Calculations with PBEsol, run in VASP 6.6.1, are used here to find the shear strain between [001] and [110] that brings the mean nearest-neighbour distance of TaCo3 (Cu3Au type) to 2.524 Å within 0.001 Å. The search is confined to 0, +0.75, +1.5 and +2.25 %, as these are the only settings at which runs can be made.

The first run, at 0 %, gives 2.537 Å. With the first run at a limit of the range and its value too high, the remaining candidates all lie on one side. Trying +0.75 % next gives 2.530 Å.

The last two points, joined by a straight line, suggest about +1.39 %. Taking the nearest setting, +1.5 %, the result is 2.523 Å. That meets the target within the tolerance, so no further runs are needed.

The table below lists every run described above, in the order in which it was made.

| strain (%) | mean nearest-neighbour distance (Å) |
|---|---|
| 0 | 2.537 |
| 0.75 | 2.530 |
| 1.5 | 2.523 |